At which biaxial strain in the (100) plane does the band gap of Al3Ga2As2P3 (Cm) reach 0.881 eV, within 0.030 eV? Calculations with PBE+D3 in GPAW 26.7.0 answer this. The structures entering these calculations are those obtained earlier by relaxation with PBE. Calculations can be done at -4.5, -3, -1.5 and 0 % and at no other setting.

The search begins at 0 %, with a result of 1.467 eV. A value that is too high at the outermost setting leaves a single direction open. The search therefore continues with -3 % and obtains 1.120 eV.

A straight line through the two latest results crosses the target near -5.1 %. The closest available setting is -4.5 %, and it yields 0.875 eV. The result lies close enough to 0.881 eV, so the search stops after three runs.